## Adjustment of thickness of a hydrogen-capped film with (111) faces to set the ionisation energy of C (diamond)

Calculations with RPBE+D3 in VASP were used to find the thickness of a hydrogen-capped film with (111) faces giving C (diamond) an ionisation energy of 3.49 eV, within 0.02 eV. Relaxation of the structures had been done with PBE, ahead of the calculations listed here. Only the settings 6.2, 10.3, 14.4 and 18.6 Å were available for the runs.

The run at 18.6 Å came first and gave 3.35 eV. With the first run already at the end of the available settings and its result too low, only one side was left to search. The run at 14.4 Å followed and gave 3.40 eV. The right way, but not far enough: a run at 10.3 Å, further along, gave 3.50 eV. The value lay within the tolerance, which ended the search.